## Picking from crystals that contain germanium the crystal closest to a target density

We look among 10 crystals that contain germanium for one whose density is 8.0 g/cm³, to within 0.2 g/cm³. Each candidate is calculated separately with PET-OMAD-S in UPET 0.3.1.

For each candidate we already have the mean atomic mass:

| candidate | structure | mean atomic mass (u) |
|---|---|---|
| Ca2AgGe | Amm2 | 65.16 |
| TaSiGe | P3_212 | 93.89 |
| Pd4Si3Ge | Pm | 72.82 |
| NbWSi2Ge2 | Cm | 79.70 |
| Al2CuGeC | P3m1 | 40.43 |
| TiVSi3Ge | C2 | 42.62 |
| Mg4SiGeO8 | P3m1 | 23.28 |
| Zr2SiGe3 | C2 | 71.40 |
| AlRu2Ge | P4/mmm | 75.44 |
| Li4Cd2GeSnS8 | Pm | 43.77 |

For crystals that contain germanium, earlier results point one way: a higher mean atomic mass mostly comes with a higher density. The choice of candidate follows this. First candidate: AlRu2Ge. Its density comes out at 9.5 g/cm³. Above target. Next is Ca2AgGe, with a lower mean atomic mass of 65.16 u. Result: 4.4 g/cm³. The last two results, on a straight line, point to a mean atomic mass of about 72.42 u. Pd4Si3Ge is closest with 72.82 u and gives 8.1 g/cm³. This is the crystal that was sought, with a value matching 8.0 g/cm³.